### A search among crystals of space group P6_3/mmc for a prescribed formation energy

Objective: one of 11 crystals of space group P6_3/mmc with a formation energy of -0.3479 eV/atom, to within 0.0800 eV/atom. Method: r2SCAN in the unnamed code, one candidate per run. Earlier calculations give the mean nearest-neighbour distance of each candidate:

```json
[
  {"candidate": "ZrCr2", "mean nearest-neighbour distance (Å)": 2.63},
  {"candidate": "Ti2AlB", "mean nearest-neighbour distance (Å)": 2.37},
  {"candidate": "LiAlO2", "mean nearest-neighbour distance (Å)": 1.79},
  {"candidate": "LiInO2", "mean nearest-neighbour distance (Å)": 1.88},
  {"candidate": "HfNbN2", "mean nearest-neighbour distance (Å)": 2.23},
  {"candidate": "Cr3Sn", "mean nearest-neighbour distance (Å)": 2.45},
  {"candidate": "In3Ni", "mean nearest-neighbour distance (Å)": 2.60},
  {"candidate": "Ti2GaC", "mean nearest-neighbour distance (Å)": 2.29},
  {"candidate": "Ti3C2", "mean nearest-neighbour distance (Å)": 2.09},
  {"candidate": "Cr3Ge", "mean nearest-neighbour distance (Å)": 2.46},
  {"candidate": "MnNiSn", "mean nearest-neighbour distance (Å)": 2.61}
]
```

Previous results for crystals of space group P6_3/mmc establish a tendency for the formation energy to be higher where the mean nearest-neighbour distance is larger. The search makes use of this.

Initial candidate: Cr3Ge, with 0.2462 eV/atom. This is above the target, so the next candidate has a smaller mean nearest-neighbour distance: Ti2GaC, with a mean nearest-neighbour distance of 2.29 Å. It gives -0.8885 eV/atom. A straight line through the last two results places the target at a mean nearest-neighbour distance of about 2.37 Å. The closest remaining candidate is Ti2AlB (2.37 Å), which gives -0.4017 eV/atom. The crystal therefore matches the target of -0.3479 eV/atom within tolerance, after three runs.